This search seeks the biaxial strain in its plane for which GaIn5Te2Se4 (single layer) has a film height of 5.475 Å, with a tolerance of 0.020 Å. Each run is a PBEsol calculation performed in GPAW 26.7.0. Calculations are available only at the following settings: -3, -1.5, 0, +1.5 and +3 %.

Starting at +3 %, one obtains 5.403 Å. The initial calculation was made at an extreme setting and produced a value below the target. This leaves only settings on one side, and the search proceeds to +1.5 %, for which the result is 5.478 Å. The target of 5.475 Å is thereby met within the tolerance, and the search stops here. Interpolated between the runs, the setting that gives exactly 5.475 Å lies near +1.56 %.